### The band gap of crystals that contain oxygen and a search for a target value

We look for a band gap of 1.5 eV, within 0.3 eV, among 11 crystals that contain oxygen. The band gap is calculated with G0W0@PBE in VASP, one candidate at a time. The structures used here come from an earlier relaxation with r2SCAN+rVV10. We do not need to calculate the mean atomic mass. It is known for all candidates:

| candidate | mean atomic mass (u) |
|---|---|
| MgH2O2 (P-3m1) | 11.7 |
| GeSnO2 (P4mm) | 55.8 |
| GeO (P4/nmm) | 44.3 |
| PbO (P4/nmm) | 111.6 |
| CdH2O2 (P-3m1) | 29.3 |
| Sn2OF2 (C2/m) | 58.3 |
| Ge2OF2 (C2/m) | 39.9 |
| BaO (P4/nmm) | 76.7 |
| SnO (Pmn2_1) | 67.4 |
| PtO2 (CdI2 type) | 75.7 |
| CO2 (rutile) | 14.7 |

Among crystals that contain oxygen, a higher mean atomic mass mostly goes with a smaller band gap, according to earlier results. That helps us pick the next candidate. First up is MgH2O2, with a band gap of 7.6 eV. That is too high. So next we pick a crystal with a higher mean atomic mass: PtO2, at 75.7 u. It gives 2.5 eV. A linear estimate through the last two points gives a mean atomic mass of about 88.2 u. Among the remaining crystals, BaO is nearest (76.7 u). We get 4.6 eV. This is further from the target than before, even though BaO was chosen by the rule of thumb. Clearly the mean atomic mass is not the only thing that matters. We keep going. We are above the target. So we look for a higher mean atomic mass. PbO, at 111.6 u, gives 1.8 eV. The search is over after four runs: this crystal is the one we were looking for.